Which of 8 single layers has an effective electron mass of 0.6 mₑ, within 0.1 mₑ? To answer this, we calculate the effective electron mass of one candidate after another with PBE in PySCF. The structures on which these results rest had been relaxed with r2SCAN beforehand. We begin from the values of minimum direct gap found in earlier calculations, which are given for each candidate in the table.

```
candidate  minimum direct gap (eV)
Bi2S3                        1.507
InCl3                        3.916
Bi2Te3                       1.229
InI3                         1.929
Bi2Se3                       1.305
ZnSnS2                       1.964
InBr3                        3.101
ZnSnTe2                      1.259
```

For single layers, earlier results indicate that the effective electron mass is mostly larger where the minimum direct gap is larger. The choice of candidate is guided accordingly.

The first calculation, for InCl3, yields an effective electron mass of 0.8 mₑ.

Too high a value calls for a smaller minimum direct gap. The next candidate is InBr3, at 3.101 eV, and it yields 0.6 mₑ.

The result matches the target of 0.6 mₑ within the tolerance, so this is the crystal we were looking for.